We seek the biaxial strain in the (0001) plane for which the calculated volume per atom of Ti3CN2 (P-3m1) equals 9.60 Å³ within 0.01 Å³. All runs use GFN1-xTB in tblite 0.8.0. Calculations are available only at the following settings: -0.8, 0, +0.8 and +1.6 %.

We begin at 0 %, which yields 9.43 Å³. Result so far: too low. Physical basis for the next step: stretching a crystal usually gives it more volume. Next setting: +1.6 %, giving 9.61 Å³. The target is reached at +1.6 %, with 9.61 Å³, after two runs in total. If the runs are interpolated, the setting that gives exactly 9.60 Å³ is about +1.511 %.